A target minimum direct gap among crystals that contain zinc

There are 10 crystals that contain zinc to choose from, and the target is a minimum direct gap of 4.00 eV, within 0.20 eV. Each candidate gets its own HSE06 calculation in VASP 6.6.1. Structural relaxation was done beforehand, with PBEsol. Known values of mean atomic mass for all candidates are collected below.

```
candidate	structure	mean atomic mass (u)
MgZnGe2O6	R3	33.1
Mg3ZnO4	Pm-3m	25.3
ZnCdW2O8	P2	56.1
ZnCdCu4Sn2S8	P-42m	57.9
Zn3P2O8	P2_1/c	29.7
Mg2ZnCdO4	P4/mmm	36.3
ZnPbSeS	R3m	95.9
Mg5ZnSeS5	P2	35.5
Mg5ZnO6	Cmmm	23.6
MgZnTe2	P3m1	86.2
```

For crystals that contain zinc, earlier calculations suggest that the minimum direct gap is mostly smaller when the mean atomic mass is higher. The choice of candidates follows that trend.

To begin, Mg3ZnO4 is calculated. Its minimum direct gap is 5.22 eV. Too high, then. Next is Mg2ZnCdO4, whose mean atomic mass of 36.3 u is higher, and it yields 3.93 eV. This crystal fits, and the search ends here.